Our aim was to locate the strain along the line at right angles to a shortest lattice vector under uniaxial stress at which NbSeS (single layer) has a mean nearest-neighbour distance of 2.5286 Å, allowing a deviation of 0.0006 Å, and we did this through a series of PBE calculations in CP2K. The set of settings we were able to run comprises -1.5, -0.75, 0, +0.75 and +1.5 % and nothing else.

We began at −1.5 % and obtained 2.5234 Å.

Since stretching a crystal usually moves its atoms apart, and the value found so far was too low, the search shifted to 0 %, where the result was 2.5341 Å.

The last two runs, joined by a straight line, point to about −0.77 %. At −0.75 %, the nearest setting we could use, the calculation gave 2.5287 Å.

Since this is within the tolerance, the search was complete.

The table below lists all runs described so far, in the order in which they were made.

| strain (%) | mean nearest-neighbour distance (Å) |
|---|---|
| −1.5 | 2.5234 |
| 0 | 2.5341 |
| −0.75 | 2.5287 |